## Selecting crystals of two elements by volume per atom

Among 14 crystals of two elements, the target is a volume per atom of 14.81 Å³ to within 1.00 Å³. Calculations use MACE-MPA-0 in MACE 0.3.16 and treat one candidate at a time. The mean atomic mass of each candidate is known in advance:

```
candidate	mean atomic mass (u)
CaI2 (rutile)	98.0
Ga3Ag2 (P-3m1)	85.0
CoMo2 (Fmmm)	83.6
InS (rock salt)	73.4
Cr3Ga (Pm-3n)	56.4
HfC (zinc blende)	95.3
Ta2V (Fmmm)	137.6
PdH (rock salt)	53.7
SnS2 (P6_222)	60.9
Si3C (P3m1)	24.1
NbCo3 (P6_3/mmc)	67.4
NbP4 (P4/mmm)	43.4
CrSi2 (P6_222)	36.1
LaAs2 (Cmce)	96.3
```

Earlier results for crystals of two elements show that those with a higher mean atomic mass mostly have a larger volume per atom. This guides the choice of candidates.

The first candidate is SnS2, with a volume per atom of 37.48 Å³.

Above target, so the search moves to Si3C, with a lower mean atomic mass (24.1 u), and obtains 14.58 Å³.

This value matches the target of 14.81 Å³ within the tolerance, so the search ends with this crystal.